The aim is to find the biaxial strain in its plane at which SnSeS (single layer) has a band gap of 1.41 eV, within 0.01 eV. The runs were made with r2SCAN+D3(BJ) in GPAW 26.7.0. Runs are possible at 0, +1.5, +3 and +6 %, and not at any setting in between.

The first run, at 0 %, gives 1.33 eV. The search began at the edge of the available settings, where the result came out too low. This leaves one direction open, and the run with +3 % gives 1.47 eV. Following a straight line through the last two runs, the target lies near +1.7 %. The next run uses +1.5 %, the nearest setting, and gives 1.41 eV. This is within the tolerance of the target, so the search ends after three runs.